One candidate at a time, PBE calculations in VASP 6.6.1 give the volume per atom of 10 crystals that contain tellurium, until one reaches 14.10 Å³ within 0.50 Å³.

Each candidate's mean atomic mass is already available, as listed below.

```
candidate    structure  mean atomic mass (u)
NbPtTe2Se2        P2/m                 116.9
Pb4TeSe3         Pm-3m                 149.2
Zn5TeS4          I-4m2                  58.3
MoTe2O9         P4/mmm                  41.3
MgHgTe2           P3m1                 120.0
Zn4Te2SeS          R3m                  78.5
TiWSnTe6            Cm                 124.0
Ga2In2Te3Se       Fmm2                 103.9
ZnPb4Te3S2          Cm                 134.1
SiGeSn2Te8        Pmmm                 113.2
```

For crystals that contain tellurium, earlier results show mean atomic masses and volumes per atom rising together in most cases, and the choice of candidates follows this.

The volume per atom of NbPtTe2Se2, the first candidate, comes out as 26.76 Å³. The value is above the target. A candidate with a lower mean atomic mass, MoTe2O9 at 41.3 u, gives 14.06 Å³. The result meets the target of 14.10 Å³ within tolerance, and the search ends with this crystal after two runs.